Target for this series: a lattice parameter c of 11.4228 Å for Co2NiSi6 (Immm), within 0.0200 Å, by adjusting the pressure. Calculations are done with PBE in SIESTA 5.4.2. The accessible settings are limited to 0, 5, 10, 15 and 20 GPa, and the answer is therefore confined to these values.

A first calculation was made at 15 GPa. It gave 11.1484 Å. It is known that pressure usually shortens the lattice parameters. As the present value is too low, the search moved to 5 GPa, which gave 11.3252 Å.

A straight line through the last two runs reaches the target at about -0.5 GPa. The nearest available setting, 0 GPa, gave 11.4277 Å. This result falls within the accepted tolerance around the target of 11.4228 Å. No further setting was tested.

For reference, all runs are collected in the following table in chronological order.

| pressure (GPa) | c (Å) |
|---|---|
| 15 | 11.1484 |
| 5 | 11.3252 |
| 0 | 11.4277 |